The aim is a film height of 7.33 Å for BiSbTe3 (single layer), with a tolerance of 0.02 Å. The required biaxial strain in its plane is located by a series of SevenNet-0 calculations in SevenNet. The settings considered here are restricted to 0, +1.5, +3 and +4.5 %.

The search is begun at 0 %, where 7.47 Å is found. Since the result at the outermost setting already exceeded the target, only settings on one side were left. The calculation was then repeated with +1.5 %, which gave 7.32 Å. The target is thus reached within the tolerance, and the search was completed after two runs.